### The density of states near the Fermi level across crystals of space group P3m1 that contain carbon: looking for a given value

There are 11 crystals of space group P3m1 that contain carbon to choose from. The target is a density of states near the Fermi level of 0.40 states/eV per atom, with a tolerance of 0.01 states/eV per atom. The candidates are calculated one after another with LAK in VASP 6.6.1.

Earlier calculations provide the volume per atom of all candidates. These values are listed below.

| candidate | volume per atom (Å³) |
|---|---|
| Zr2HfCN2 | 12.5 |
| Ge3C | 18.1 |
| Si2C | 13.1 |
| Ge3Sn2C3 | 17.7 |
| Ta2NbSiC4 | 13.5 |
| TaNb2CN2 | 11.3 |
| TaWC | 13.3 |
| Ta4PtSnC4 | 16.3 |
| TiMoSiC3 | 12.4 |
| SiGe2C | 18.7 |
| TiWSiC3 | 12.4 |

Among crystals of space group P3m1 that contain carbon, a larger volume per atom mostly goes with a lower density of states near the Fermi level. This is known from earlier results. It helps us choose the next candidate.

1. I started with Si2C. The calculation gives 0.12 states/eV per atom.
2. Since the value is too low, the search moves to a smaller volume per atom. The next candidate is TaNb2CN2, with 11.3 Å³. It gives 0.40 states/eV per atom.

The search ends with TaNb2CN2. Its value of 0.40 states/eV per atom meets the target.